## Searching crystals of space group Fm-3m that contain tin for a wanted maximum zone-centre phonon frequency without LO shift

We search 12 crystals of space group Fm-3m that contain tin for one whose maximum zone-centre phonon frequency without LO shift equals 185 cm⁻¹ within 30 cm⁻¹. Each candidate in turn gets a calculation with SevenNet-0 in SevenNet 0.13.0. The table below lists the volume per atom of every candidate, taken from earlier calculations.

```
candidate  volume per atom (Å³)
TiSn2BiO6                  14.2
Zn6SnPbO2                  16.7
Sr2HfSnO6                  14.0
TaInSn2O6                  14.0
ZrSnPb2O6                  14.4
SrTi2SnO6                  12.3
YSn3                       27.2
ZrTiSn2O6                  13.5
CaTi2SnO6                  12.1
BaCaSn2O6                  14.1
Sr6SnPbO2                  28.2
Fe3Sn                      13.7
```

Earlier results for crystals of space group Fm-3m that contain tin guide the search. In these crystals, the maximum zone-centre phonon frequency without LO shift is mostly lower when the volume per atom is larger. For ZrSnPb2O6, the first candidate, the calculated maximum zone-centre phonon frequency without LO shift is 781 cm⁻¹. This is too high, so the next candidate has a larger volume per atom: YSn3, with 27.2 Å³. It gives 80 cm⁻¹. A smaller volume per atom should raise the value, so we try Zn6SnPbO2 (16.7 Å³) and find 183 cm⁻¹. This value meets the target of 185 cm⁻¹, so the search has found its crystal.